Here the goal is a minimum direct gap of 5.44 eV for AsOF (Cc), to within 0.01 eV, by adjusting the pressure. I did the calculations with HSE06+D3 in VASP. Runs are only possible at 0, 2, 4 and 8 GPa, so I'll stick to those.

My first run was at 4 GPa, which gives 5.42 eV. That is too low, and one run doesn't tell me which way to go, so I made a second run at 0 GPa. It gives 5.62 eV. The target lies between the results at 0 GPa and 4 GPa, so I tried 2 GPa, which is in between. It gives 5.48 eV. Between the neighbouring settings 2 GPa and 4 GPa, the result crosses 5.44 eV, yet both miss the tolerance. The best I have is 4 GPa, at 5.42 eV. If you draw a straight line between the two, it reaches 5.44 eV at about 3.3 GPa.

I've put every run from above into the table below, in chronological order.

```
pressure (GPa)  minimum direct gap (eV)
4                                  5.42
0                                  5.62
2                                  5.48
```